## Maximum zone-centre phonon frequency without LO shift of Bi2Se3 (single layer) as a function of biaxial strain in its plane, and where it meets the target

For Bi2Se3 (single layer), the aim is to find the biaxial strain in its plane at which the maximum zone-centre phonon frequency without LO shift becomes 174.5 cm⁻¹, within 0.6 cm⁻¹. This was done with PET-MAD-S 1.6, using UPET 0.3.1. Keep in mind that we can run it at 0, +1, +2 and +3 %, and at no other setting.

At 0 %, the first calculation gave 182.9 cm⁻¹. The first run was at one end of the available settings, and its result came out too high. That leaves only the settings on one side, so the next run used +1 %, which gives 178.8 cm⁻¹. Going by a straight line through the last two points, the target should be reached near +2.0 %. The nearest available setting, +2 %, gave 174.9 cm⁻¹. This result is close enough to 174.5 cm⁻¹, so no further runs are needed. The search took three runs in total.